We search for the share of P replaced by Sb that brings the lattice parameter a of ZnSnP2 (I-42d) to 6.1606 Å. The tolerance is 0.0300 Å. All runs use r2SCAN in the unnamed code. The settings available for runs are 0, 25, 50, 75 and 100 %, and no others.

First run: at 50 %, the value is 5.9878 Å. This is too low. One run does not show which way to go. A second run at 0 % gives 5.6504 Å. By a linear estimate, the target lies at about 76 %. The next run is at 75 %, the nearest available setting. It yields 6.1464 Å. This is close enough to the target of 6.1606 Å. The search is complete.